### The formation energy of Y2Mg (R32) as a function of the share of Y replaced by Lu

At which share of Y replaced by Lu does the formation energy of Y2Mg (R32) come to 0.042 eV/atom, within 0.002 eV/atom? This question is answered here with PBEsol calculations in VASP. Only the settings 0, 25, 50, 75 and 100 % were available for the runs.

The search begins at 50 %, where the result is 0.061 eV/atom. Because the value is too high and the direction is not yet known, the next run was made at 75 %, and it gives 0.065 eV/atom. The last step went in the wrong direction, so the next run was made on the other side at 0 %, which gives 0.036 eV/atom. According to a straight line through the last two points, the target lies at about 16 %. The nearest setting that can be used is 25 %, which gives 0.041 eV/atom. Since this result lies within the tolerance, the search was complete after four runs.

For reference, every run from this search is collected in the following table, in the order they were made.

\begin{tabular}{lr}
\hline
share replaced (\%) & formation energy (eV/atom) \\
\hline
50 & 0.061 \\
75 & 0.065 \\
0 & 0.036 \\
25 & 0.041 \\
\hline
\end{tabular}